For YAgO2 (P6_3/mmc), we want a volume per atom of 16.4 Å³ (within 0.1 Å³) and ask which pressure gives it. Calculations with CHGNet 0.3.0 in the chgnet package were used to find out. Our choice was restricted to the settings we could actually run, which were 0, 4, 8, 12 and 16 GPa.

The first run, at 0 GPa, gives 17.0 Å³.

Our current value is too high. From physics we expect that pressure lowers the volume per atom. Following that, we chose 4 GPa, and it gave 16.4 Å³. This is close enough to 16.4 Å³, and we are done after two runs.